Calculations with r2SCAN in the unnamed code were used to find at which share of Ga replaced by In the lattice parameter a of Ga3AsP2 (Cc) came to 6.958 Å, within 0.030 Å. The calculations could be set up only at the following settings: 0, 33.3, 66.7, 83.3 and 100 %.

A first run was made at 0 %, giving 6.761 Å. The value from the first run, made at the edge of the available settings, was too low. This left settings on one side only. 33.3 % came next and gave 6.943 Å. The run at 33.3 % gave 6.943 Å, close enough to 6.958 Å, so no further runs were made. The search took two runs.